The question is which of 12 crystals of space group Amm2 that contain platinum has a formation energy of -0.88 eV/atom, within 0.03 eV/atom. The formation energy is calculated with SevenNet-0 in SevenNet 0.13.0, one candidate at a time. For each candidate the volume per atom is known from earlier calculations and appears in the following table.

| candidate | volume per atom (Å³) |
|---|---|
| MnFeNi9Pt | 11.420 |
| Fe3NiPdPt | 13.099 |
| YZrPt2 | 20.912 |
| YTaPt2 | 19.291 |
| YNbPt2 | 19.649 |
| ZnPt3S5O | 18.121 |
| Zn3Pt10Sn3 | 16.523 |
| YFeNi2Pt2 | 15.894 |
| MnFe3CoNiPt2 | 12.537 |
| Fe5Co2Pd2Pt | 13.114 |
| ZnPt3S4O2 | 16.037 |
| PdPt5SiGe2 | 15.568 |

In crystals of space group Amm2 that contain platinum, as earlier results show, the formation energy mostly falls as the volume per atom rises, being lower where the volume per atom is larger, and the choice follows this.

Starting with MnFe3CoNiPt2, the result is -0.06 eV/atom. Since the result is too high, YTaPt2 is taken next, with its larger volume per atom of 19.291 Å³. It gives -0.86 eV/atom. With this value inside the tolerance, the search is complete after two runs.